For Mg2Ge (antifluorite) I look for the thickness of a film with (111) faces at which the mean nearest-neighbour distance comes to 2.715 Å, within 0.001 Å, using r2SCAN calculations in GPAW. Runs are possible at 3.7, 7.3, 11 and 14.7 Å, and at no other settings.

My first calculation is at 11 Å. It gives 2.724 Å. So far the result is too high, but one point alone does not show the direction. At 14.7 Å I obtain 2.733 Å.

The direction was wrong, so I turn round and go to 3.7 Å. This gives 2.715 Å. That meets the target 2.715 Å within the tolerance, and I stop.